**Which pressure gives AlAgTe2 (I-42d) the wanted density**

At which pressure does the density of AlAgTe2 (I-42d) reach 5.57 g/cm³, within 0.02 g/cm³? This is answered with PBEsol calculations in VASP 6.6.1. Calculations can be carried out only at the following settings: 0, 1.5, 3 and 4.5 GPa.

The first run, at 0 GPa, gives 5.41 g/cm³. Physically, pressure raises the density. The value so far being too low, the next run uses 3 GPa and produces 5.71 g/cm³. From a linear estimate through the last two runs, the target lies near 1.6 GPa. The run at 1.5 GPa, the closest available, gives 5.57 g/cm³. This is within the tolerance of the target, and the search ends.

In order of execution, the runs discussed so far are summarized below.

| pressure (GPa) | density (g/cm³) |
|---|---|
| 0 | 5.41 |
| 3 | 5.71 |
| 1.5 | 5.57 |